Biaxial strain in the (11-20) plane required for a target band gap in ZnSiN2 (R3m)

For ZnSiN2 (R3m), the biaxial strain in the (11-20) plane is varied until the band gap is within 0.03 eV of 0.24 eV. The runs use PBEsol in Quantum ESPRESSO. No runs can be made at settings other than 0, +1.5, +3 and +4.5 %.

The search begins at 0 %, which gives 0.73 eV.
The first run used the setting at one end of the range. Its value was too high. Only settings on one side are left, so +1.5 % is next. It gives 0.58 eV.
From a straight line through the two latest points, the target lies at about +4.9 %. At +4.5 %, the nearest setting, the result is 0.23 eV.
With this result the target of 0.24 eV is met within the tolerance, after three runs in total.